At which pressure does the mean nearest-neighbour distance of ZnSe (wurtzite) come to 2.396 Å, within 0.002 Å? We answer this with PET-OMAD-S calculations in UPET. The settings we can compute are limited to 0, 1, 2, 3 and 4 GPa.

We start at 0 GPa, which gives 2.439 Å. The value so far is too high. Since pressure usually brings the atoms closer together, the next setting to try is 1 GPa, which gave 2.427 Å. Drawing a straight line through the last two results puts the target at about 3.6 GPa. We run at 4 GPa, the closest setting available, and get 2.395 Å. That falls within the tolerance, which finishes the search after three runs.